Search over share of Ba replaced by Sr for BaPtSb (P-6m2): the volume per atom should come to 27.12 Å³ within 0.10 Å³. Calculations: PBEsol, VASP 6.6.1. The available settings are 0, 33.3, 66.7 and 100 %, and no runs can be made at other values.

Starting at 33.3 %, the result is 28.01 Å³. Too high. One run does not show which way to go, so a second run is made at 66.7 %: 27.13 Å³. That lies close enough to the target of 27.12 Å³, and the search stops here after two runs.